### MgZnO2 (P-4m2): density against pressure

The density of MgZnO2 (P-4m2) should come to 4.502 g/cm³, within 0.020 g/cm³. Runs with PBEsol in VASP search for the pressure that gives it. Runs are possible only at 0, 4, 8 and 12 GPa.

A first run at 4 GPa yields 4.387 g/cm³. The value so far is too low. Since pressure raises the density, the next run uses 12 GPa, which gives 4.609 g/cm³. From the last two runs, a straight line points to about 8.1 GPa. Running at the nearest setting, 8 GPa, gives 4.500 g/cm³. With this result inside the tolerance, the search is complete.